Among 12 crystals that contain tantalum, which one has a bulk modulus close to 219 GPa? We accept anything within 5 GPa. Each run is a MACE-MPA-0 calculation in MACE.

The table below lists the volume per atom for each candidate. These values come from earlier calculations.

| candidate | structure | volume per atom (Å³) |
|---|---|---|
| Ta2V2CN3 | Fmm2 | 10.06 |
| TiTaRu2 | Heusler | 15.17 |
| Ta2Ag2P3Cl3 | Amm2 | 19.48 |
| Ta3Co3SiGe2 | P-6 | 13.81 |
| TaNb5C6 | P-6 | 12.45 |
| TiTaSi2 | P2_1/m | 14.98 |
| TaMoN2 | Pmm2 | 10.48 |
| Ta4NbMo3C4 | Pm | 13.32 |
| TaVC | P-3m1 | 12.50 |
| Ta2Co11NiMo2 | Amm2 | 11.89 |
| Ta2NbSi3Ge3 | C2 | 15.28 |
| TaPt4Ge | P-6m2 | 16.16 |

Earlier results give us a hint for crystals that contain tantalum. Those with a larger volume per atom mostly have a lower bulk modulus. We let this guide the choice. We calculate Ta2Ag2P3Cl3 first and get 59 GPa. That is too low. So we want a crystal whose volume per atom is smaller. We take Ta3Co3SiGe2, with a volume per atom of 13.81 Å³. It gives 216 GPa. That is close enough to the target. This crystal is the one, and it took two runs to find.